This section searches 15 crystals that contain oxygen for one with a minimum direct gap of 5.00 eV. A deviation of 0.10 eV is allowed. Each candidate is calculated separately with PBE+D2 in Quantum ESPRESSO. A relaxation with PBE was done first. The calculations here use the resulting structures.

The mean atomic mass does not need to be calculated. The table lists it for every candidate.

```
candidate  structure  mean atomic mass (u)
In2O3           R-3c                 55.53
ZrTiO4         P-4m2                 33.85
LiIO3           P6_3                 36.37
KLiNb2O6          R3                 32.78
Si2N2O        Cmc2_1                 20.04
NaCuO         I4/mmm                 34.18
ZrTiO4         I-4m2                 33.85
CaSnB2O6         R-3                 27.64
NbCuO3          C2/m                 40.89
KNbO3            R3m                 36.00
GeO2          rutile                 34.88
NaNbO3           R3m                 32.78
Ca2ZrTiO6     P4/mmm                 31.52
GeSnO3          Amm2                 47.87
SnO2          rutile                 50.24
```

Among crystals that contain oxygen, a higher mean atomic mass mostly goes with a smaller minimum direct gap. This is known from earlier results. It helps us choose the next candidate.

The first candidate is SnO2. Its minimum direct gap comes out as 0.65 eV.

This result is too low. So the next candidate should have a lower mean atomic mass. I chose CaSnB2O6, with a mean atomic mass of 27.64 u. It gives 4.09 eV.

The last two results define a straight line. On this line, the target lies at a mean atomic mass of about 21.66 u. The next candidate is Si2N2O, with 20.04 u. It gives 4.94 eV.

The result lies within the tolerance. This crystal is the answer, found after three runs.